Searching crystals that contain ruthenium for a target density of states near the Fermi level

In this example we had 9 crystals that contain ruthenium and wanted to find one with a density of states near the Fermi level of 0.57 states/eV per atom, within 0.02 states/eV per atom. We calculated the density of states near the Fermi level with PBEsol in Quantum ESPRESSO, one candidate at a time. To guide the search, we used the mean atomic mass, which was already known for all candidates. The table below gives it.

```
candidate  structure  mean atomic mass (u)
MnRuP2        P2_1/m                 54.49
RuPbO3        I4/mcm                 71.25
NaLaRu2O6     P4/mmm                 46.00
ZrRuP          P-62m                 74.42
NbCoRhRu        Pmmm                 88.95
CoNiRu          P3m1                 72.90
Co2Ir2Ru      I4/mmm                120.68
BaSrRu2O6       Imm2                 52.31
RuGe2         I4/mmm                 82.11
```

We used a trend seen in earlier results for crystals that contain ruthenium: those with a higher mean atomic mass mostly had a higher density of states near the Fermi level. This guided which candidate we picked.

We began with Co2Ir2Ru and obtained a density of states near the Fermi level of 1.07 states/eV per atom. Too high. We moved to a crystal with a lower mean atomic mass and chose RuGe2, at 82.11 u. Its result was 0.92 states/eV per atom. The result was above the target. We therefore picked BaSrRu2O6, with a lower mean atomic mass of 52.31 u, and got 0.48 states/eV per atom. A straight line through the last two results gave about 58.41 u for the mean atomic mass we needed. The closest candidate still available was MnRuP2, at 54.49 u, and it gave 0.57 states/eV per atom. The search was finished. MnRuP2 had a value of 0.57 states/eV per atom, which met the target of 0.57 states/eV per atom, after four runs.